**Finding the pressure that gives Si2Bi2O (I4/mmm) a chosen lattice parameter a**

The target is a lattice parameter a of 5.271 Å for Si2Bi2O (I4/mmm), with a tolerance of 0.006 Å. Runs with PBE in VASP 6.6.1 are made at different values of the pressure until it is met. The accessible settings are limited to 0, 1, 2 and 3 GPa.

A first run at 0 GPa gives 5.360 Å. So far the value is too high. The relevant fact is that pressure usually shortens the lattice parameters. Accordingly, 2 GPa is tried next. Its result is 5.291 Å.

A linear estimate from the last two results points to about 2.6 GPa. The closest setting that can be used is 3 GPa. It yields 5.260 Å. The neighbouring settings 2 GPa and 3 GPa bracket the target of 5.271 Å. Neither result lies within the tolerance. The closer of the two is 3 GPa, with 5.260 Å. A straight line between the two results reaches the target at about 2.6 GPa.